Using Quantum ESPRESSO with PBEsol, runs for ZrPt3Si3Ge (Pm) at different values of pressure are made until the lattice parameter a comes within 0.01 Å of 5.51 Å. Only 0, 4, 8 and 12 GPa are available as settings for the runs.

First run at 8 GPa: 5.55 Å. Because pressure usually shortens the lattice parameters, a value that is too high means stepping toward 12 GPa. Result: 5.51 Å. That is within tolerance, so the search stops here.